Volume per atom of TiO2 (P3_121) as a function of strain along [0001] under uniaxial stress

Calculations in Quantum ESPRESSO with PBE are used here. They should find the strain along [0001] under uniaxial stress at which TiO2 (P3_121) reaches a volume per atom of 20.143 Å³, within 0.004 Å³. Each run must use one of the listed settings. These are -1.5, -0.75, 0, +0.75 and +1.5 %.

Run one is at 0 %. It yields 20.115 Å³.

Here the result is too low. It is known that stretching a crystal usually gives it more volume. Following this, we try +0.75 %. It yields 20.136 Å³.

Closer, but not there. A run further on, at +1.5 %, gives 20.154 Å³.

The search ends without a match. Settings +0.75 % and +1.5 % are neighbours, and 20.143 Å³ falls between their results. Both miss the tolerance. Of the two, +0.75 % comes closest at 20.136 Å³. Linear interpolation puts the target near +1.04 %.